Which biaxial strain in the plane normal to [001] gives GaAs (rock salt) the volume per atom I wanted

To find the biaxial strain in the plane normal to [001] that brings the volume per atom of GaAs (rock salt) to 17.63 Å³ (within 0.10 Å³), I ran a series of PBE+D3(BJ) calculations in the unnamed code. The only settings I can do runs at are -4.32, -2.2, 0 and +4.39 %.

My first run was at 0 %, which gives 18.78 Å³. The result so far is too high, and stretching a crystal usually gives it more volume. That points to −4.32 %, and the run there gave 17.62 Å³. That meets the target within the tolerance, after two runs.